Using PET-OMat-S in UPET, I searched for the biaxial strain in the (110) plane at which La2NiO4 (I4/mmm) has a density of 6.775 g/cm³, within 0.020 g/cm³. I can only run the calculation at the following settings: -2.4, -1.2, 0, +1.2 and +2.4 %.

My first run was at 0 %, and the result is 6.932 g/cm³.

The current value is too high. From physics, stretching a crystal usually lowers its density. The next setting is therefore +2.4 %, and there the value is 6.771 g/cm³.

With this result the search is finished, after two runs in total.